Which of 14 crystals that contain silicon has a longitudinal speed of sound of 4.982 km/s, within 0.200 km/s? To answer this, the longitudinal speed of sound is computed with PBE, using CP2K, for one candidate at a time.

The following table gives the known mean atomic mass of every candidate.

```
candidate	mean atomic mass (u)
SrSi2 (P4_332)	47.93
Si3Sn (Fmm2)	50.74
SiGe4Sn (P3m1)	72.89
SiO2 (rutile)	20.03
Si3C (P-4m2)	24.07
SiGeO4 (I-4m2)	27.45
Si5Ge3 (P-43m)	44.79
SiSn (zinc blende)	73.40
Si5Sn (P3m1)	43.19
Si6GeSn5 (P31m)	69.56
HfSiO4 (I4_1/amd)	45.10
Si3Ge (P-4m2)	39.22
HfSiGeSnO8 (Cmm2)	43.83
Si4Ge5Sn (Cm)	59.42
```

In earlier results for crystals that contain silicon, those with a higher mean atomic mass mostly had a lower longitudinal speed of sound. The search relies on this trend when choosing candidates.

The first candidate is SiGe4Sn, whose longitudinal speed of sound comes out as 4.752 km/s. Since the result is below the target, a crystal with a lower mean atomic mass is chosen next. This is Si6GeSn5, whose mean atomic mass is 69.56 u, and its result is 5.005 km/s. This crystal meets the target of 4.982 km/s within the tolerance, and the search ends after two runs.